The target is an electron affinity of 3.853 eV, within 0.030 eV. The candidates are 8 films that contain arsenic. Each is calculated in turn with PBE+D3(BJ) in PySCF 2.15.1. The geometry of each crystal was first relaxed with PBEsol. Earlier calculations give the band gap of each candidate. The table lists these values.

| candidate | crystal structure | film | band gap (eV) |
|---|---|---|---|
| In2AsP(110) | – | 9 Å, P at the surface | 0.940 |
| Al2AsP(010) | Pmc2_1 | 20.4 Å | 1.420 |
| Al2B3As5(11-20) | R3m | 3.6 Å | 1.513 |
| In2AsN(110) | – | 9 Å, N at the surface | 0.164 |
| In3SbAsP(11-20) | P3m1 | 4.4 Å | 1.482 |
| AsP(11-20) | R3m | 5.4 Å | 0.337 |
| In2SbAs(110) | – | 9 Å, Sb at the surface | 0.653 |
| InAs(110) | – | 9 Å, As at the surface | 0.887 |

Earlier results for films that contain arsenic show a pattern. Those with a larger band gap mostly have a smaller electron affinity. This guides the choice. The first calculation is for InAs(110). It yields 4.000 eV. Too high. The next candidate needs a larger band gap. We take In2AsP(110), at 0.940 eV. The result is 4.262 eV. In2AsP(110) breaks the rule of thumb. Its result moved away from the target. The band gap does not settle the matter alone. We keep searching. To bring the value down, the search moves to a larger band gap and takes In3SbAsP(11-20) (1.482 eV), which gives 3.537 eV. The value is too low. We choose Al2AsP(010), whose band gap is smaller, at 1.420 eV. It returns 3.847 eV. This matches the target of 3.853 eV. The crystal sought is found after four runs.